## Finding the thickness of a film with (100) faces that gives ZnGeN2 (Pna2_1) a target ionisation energy

Which thickness of a film with (100) faces brings the ionisation energy of ZnGeN2 (Pna2_1) to 5.46 eV, within 0.01 eV? The answer is sought with PBE in CP2K. Calculations are available only at the following settings: 5.5, 8.3, 11 and 13.8 Å.

At 8.3 Å, the result is 5.52 eV. This is too high, and one run does not show which way to go. A second run at 13.8 Å gives 5.46 eV. With this value inside the tolerance, no further runs are needed.